The task is to find which of 12 crystals that contain chromium has a longitudinal speed of sound of 8.467 km/s, to within 0.100 km/s. The longitudinal speed of sound is calculated for one candidate at a time with SevenNet-0 in SevenNet.

For each candidate, the mean nearest-neighbour distance from previous calculations is tabulated below.

```
candidate	mean nearest-neighbour distance (Å)
La2NbCrGe6 (P-3m1)	2.6714
Zr4CrC2N3 (I4/mmm)	2.2118
SrCaCr2O4 (I4/mmm)	2.1754
Ti2CrN3 (Immm)	2.0826
Cr2PtW (Ama2)	2.4635
TiCrC2 (R-3m)	2.0720
CrMoB2 (I4_1md)	2.0323
HfTiCrN3 (Imm2)	2.0872
HfCrC2 (R-3m)	2.1490
Cr5W2 (C2/m)	2.4912
CrWSi4 (Cmmm)	2.5489
Cr5Ni4Pt (P4/mmm)	2.5257
```

In crystals that contain chromium, earlier calculations show the longitudinal speed of sound tending to be lower when the mean nearest-neighbour distance is larger. Candidates are chosen with this in mind.

First candidate: Cr2PtW, giving a longitudinal speed of sound of 4.658 km/s. Next comes TiCrC2, chosen for its smaller mean nearest-neighbour distance of 2.0720 Å because the last result was too low, and it yields 8.514 km/s. The result lies within tolerance of the target of 8.467 km/s, so the search closes with this crystal.